# Pt2Bi (P4/nmm): in-plane stress controlled by biaxial strain in the (100) plane

This entry determines the biaxial strain in the (100) plane at which the in-plane stress of Pt2Bi (P4/nmm) reaches 0.457 GPa, within 0.060 GPa, using PBE calculations in CP2K 2026.2. Of all possible settings, only -1, -0.5, +0.5 and +1 % are covered by calculations.

At +1 %, the starting point, the result is 0.580 GPa. At this point the value is too high. From physics, more stretching needs more tensile stress, so -0.5 % comes next, with a result of -0.290 GPa. The runs at -0.5 % and +1 % enclose the target. The next one, at +0.5 %, returns 0.294 GPa. The search ends without a match. The target of 0.457 GPa falls between the results for +0.5 % and +1 %, two neighbouring settings, and neither is within the tolerance. +1 % is closer, with 0.580 GPa, and a straight line between the results meets the target at about +0.78 %.